The aim was to find which of 11 gallium-doped crystals had a maximum gap near the Fermi level of 3.40 eV, within 0.10 eV. The maximum gap near the Fermi level was calculated for one candidate at a time with PBE in VASP. Each candidate's change in volume per atom, known from previous calculations, is shown in the table below.

| candidate | crystal structure | defect | change in volume (%) |
|---|---|---|---|
| Si3Ge2SnN8 | C2 | Ga-doped, cell of 28 atoms | 2.30 |
| Si4Ge | R-3m | Ga-doped, cell of 30 atoms | 0.01 |
| Al2InN3 | P3m1 | Ga-doped, cell of 36 atoms | 0.54 |
| Li2VAlO4 | P2/m | Ga-doped, cell of 32 atoms | 1.25 |
| Al2O3 | R-3c | Ga-doped, cell of 40 atoms | 0.95 |
| Mg2Zn3O5 | R3m | Ga-doped, cell of 30 atoms | 0.77 |
| SiGe3O8 | Pmmm | Ga-doped, cell of 36 atoms | 0.79 |
| Si3N4 | Fd-3m | Ga-doped, cell of 28 atoms | 2.33 |
| MgZn3CdO5 | R3m | Ga-doped, cell of 40 atoms | -1.18 |
| Si2SnO6 | C2 | Ga-doped, cell of 36 atoms | -0.70 |
| Zr2SiSnO8 | I-4m2 | Ga-doped, cell of 48 atoms | 1.37 |

The choice was guided by earlier results for gallium-doped crystals, in which a larger change in volume per atom mostly went with a larger maximum gap near the Fermi level.

1. First, Ga-doped Si4Ge was calculated: 0.33 eV.
2. The value was below the target. A larger change in volume per atom was needed, and Ga-doped Si3Ge2SnN8, at 2.30 %, gave 1.87 eV.
3. Too low, so the search moved to a larger change in volume per atom, choosing Ga-doped Si3N4 at 2.33 %. It gave 3.39 eV.

That result was within the tolerance, and the search among the crystals ended with this one.